**The minimum direct gap of SiGeO4 (Cmmm) as a function of strain along [100] under uniaxial stress**

We look for the strain along [100] under uniaxial stress at which the minimum direct gap of SiGeO4 (Cmmm) reaches 5.427 eV, within 0.007 eV, using GLLB-SC in GPAW. Before these calculations, the crystal structures were relaxed with r2SCAN. We can run at 0, +1, +2 and +3 % only.

The first run, at 0 %, gives 5.514 eV. Starting from an extreme setting left just one direction open once the first value proved too high. Next in line is +1 %, which yields 5.463 eV. Linearly, the last two runs point to about +1.7 %. Running at +2 %, the nearest available, yields 5.423 eV. The target of 5.427 eV is thus met within the tolerance after three runs.